Using the unnamed code at the PBEsol level, we calculate the mean nearest-neighbour distance of 11 crystals of space group Imm2 that contain carbon one at a time until a value of 2.4036 Å, within 0.0200 Å, is found.

The candidates and their known values of the mean atomic mass are given in the following table.

```
candidate     mean atomic mass (u)
Nb2Si3C5                      33.0
SiGe4Sn4C                     80.5
HfTi2CN2                      52.4
K4HfCO6                       36.9
Ta2CN                         97.0
Nb2SeC                        69.2
Nb2CS                         57.5
Ge4Sn5C                       89.6
Si5Ge4C                       44.3
Hf2GeSnC2                     95.4
Hf2Ti2NbC2N3                  61.2
```

Previous results for crystals of space group Imm2 that contain carbon reveal a positive correlation: those with a higher mean atomic mass mostly exhibit a larger mean nearest-neighbour distance. This informs the order of evaluation.

1. For the first candidate, Nb2CS, the calculated mean nearest-neighbour distance is 2.3255 Å.
2. As this falls short of the target, a crystal with a higher mean atomic mass is chosen next: Hf2Ti2NbC2N3, with 61.2 u, which gives 2.1759 Å.
3. Hf2Ti2NbC2N3 does not follow the expected trend, as its result lies further from the target. Evidently the mean atomic mass is not decisive on its own, and further candidates are calculated. With the value too low, a higher mean atomic mass is sought, and Ge4Sn5C (89.6 u) is selected. It returns 2.4689 Å.
4. A linear estimate based on the two latest results gives a mean atomic mass of about 83.3 u. The closest remaining crystal, SiGe4Sn4C (80.5 u), yields 2.4026 Å.

Agreement with 2.4036 Å is achieved within the tolerance, identifying this crystal as the one sought.